Selecting from crystals of space group P-3m1 for a required density

We look for a crystal with a density of 6.7 g/cm³, give or take 0.3 g/cm³, among 12 crystals of space group P-3m1. Each candidate is calculated in turn with PBE in VASP 6.6.1.

We start from the known mean atomic mass of each candidate, listed here.

\begin{tabular}{lr}
\hline
candidate & mean atomic mass (u) \\
\hline
ZnCd2Se3 & 88 \\
PtSeS4 & 67 \\
K2PtO2 & 61 \\
Ge3P2 & 56 \\
Zr2PbO & 101 \\
Mg2CdSe3 & 66 \\
Co3C2 & 40 \\
Ta2PbO3 & 103 \\
FePt2 & 149 \\
Hf5H2 & 128 \\
ZnIn2S4 & 60 \\
Be2Cd2O & 52 \\
\hline
\end{tabular}

Earlier results for crystals of space group P-3m1 show that those with a higher mean atomic mass mostly also have a higher density. We used this to guide the choice of candidates.

For K2PtO2, the first candidate, the calculated density is 4.7 g/cm³.

Since the value is too low, the next choice is PtSeS4, with a higher mean atomic mass of 67 u. Its result is 5.0 g/cm³.

The last result falls short, so we go to ZnCd2Se3, where the mean atomic mass is higher (88 u). The calculation gives 6.6 g/cm³.

This crystal is the one the search was after. Finding it took three runs in total.